For Al2SbP (R3m), the question is which pressure gives a minimum optical phonon frequency of 60.4 cm⁻¹, to within 1.0 cm⁻¹. It is answered with PBEsol calculations in Quantum ESPRESSO. The available settings are limited to 0, 2, 4 and 8 GPa.

The search starts at 2 GPa, which gives 65.4 cm⁻¹. This is too high, and one run does not show which way to move, so a second run is made at 4 GPa. It gives 60.2 cm⁻¹. The result is close enough to the target, and no further runs are needed.